Question: which of the 10 crystals of four elements has a minimum direct gap of 0.770 eV, within 0.100 eV? The minimum direct gap is calculated with r2SCAN+rVV10 in VASP, one candidate at a time.

Earlier calculations give the following values of volume per atom for the candidates.

| candidate | structure | volume per atom (Å³) |
|---|---|---|
| Li2NbSbO6 | R-3 | 10.5 |
| Cs2Al2Sb2O7 | P-3m1 | 19.1 |
| CdHgC2S6 | R-3 | 20.2 |
| Al2GaSbP2 | P3m1 | 23.0 |
| LiTlGeF6 | F-43m | 13.9 |
| Ge4SnTe4Se | R3m | 27.4 |
| Pb4Sb2Te2S5 | R-3m | 27.7 |
| ScGe2BiTe5 | P3m1 | 29.7 |
| ZrTiPb2O6 | Fm-3m | 13.1 |
| Al2GaP2N | P3m1 | 16.8 |

The choice is guided by earlier results for crystals of four elements, in which those with a larger volume per atom mostly have a smaller minimum direct gap.

1. Run 1, CdHgC2S6: 1.312 eV.
2. Above the target, so the choice moves to a larger volume per atom. Ge4SnTe4Se (27.4 Å³) gives 0.687 eV.

This meets the target of 0.770 eV, so the search ends with this crystal.